To pin down the biaxial strain in the (0001) plane at which C (R-3m) had a density of 2.08 g/cm³, within 0.01 g/cm³, a series of vdW-DF2 runs was made in SIESTA. Only a fixed set of settings was available for the simulations: -1.2, 0, +1.2 and +2.4 %.

The search began at 0 %, which gave 2.20 g/cm³. The value so far was too high. Since stretching a crystal usually lowers its density, the next run used +2.4 %, which gave 2.08 g/cm³. The search stopped at +2.4 %, where the value of 2.08 g/cm³ met the target. It had taken two runs.